## Locating a crystal with a specified elastic constant C13 among crystals that contain tin

This workflow searches 11 crystals that contain tin for an elastic constant C13 of 40 GPa, accepting results within 2 GPa. Each candidate is calculated in turn with SevenNet-0 in SevenNet 0.13.0.

The candidates and their mean nearest-neighbour distance, as found in earlier calculations, are as follows.

| candidate | structure | mean nearest-neighbour distance (Å) |
|---|---|---|
| KLaSn2O6 | P4/mmm | 2.21 |
| RbKSn2O3 | R-3m | 2.36 |
| BaCaSn2O6 | P4/mmm | 2.22 |
| CuAu5Sn6 | P-3m1 | 2.82 |
| Si3GeSnC3 | R3m | 1.96 |
| CsLaSn2O6 | P4/mmm | 2.24 |
| CoSnBi2O6 | R3 | 2.13 |
| Sr3HfSn2O9 | P4/mmm | 2.23 |
| PdRuSn8 | I-4c2 | 2.79 |
| SrSnSO2 | P4/mmm | 2.34 |
| Li2CdSnS4 | I-42m | 2.45 |

In earlier results for crystals that contain tin, crystals whose mean nearest-neighbour distance is larger mostly have an elastic constant C13 that is lower. This trend steers the search.

We begin with RbKSn2O3, which gives 0 GPa. The result lies below the target. We therefore move to a smaller mean nearest-neighbour distance and try Si3GeSnC3 (1.96 Å), which gives 83 GPa. Too high. The next choice is SrSnSO2, whose mean nearest-neighbour distance of 2.34 Å is larger, and it yields 39 GPa. That matches the target within the tolerance, and the search stops.